This section determines the biaxial strain in the (001) plane for which the density of CdGeP2 (I-42d) is 4.61 g/cm³ within 0.01 g/cm³. All runs use PBE0 in the unnamed code. Runs are available at -1, -0.5, 0, +0.5 and +1 % and at no intermediate or further settings.

A first run at 0 % results in 4.57 g/cm³. The result so far is too low. Since stretching a crystal usually lowers its density, the next run used -1 %, which gave 4.61 g/cm³. At -1 %, the result of 4.61 g/cm³ meets the target of 4.61 g/cm³. In total two runs were needed.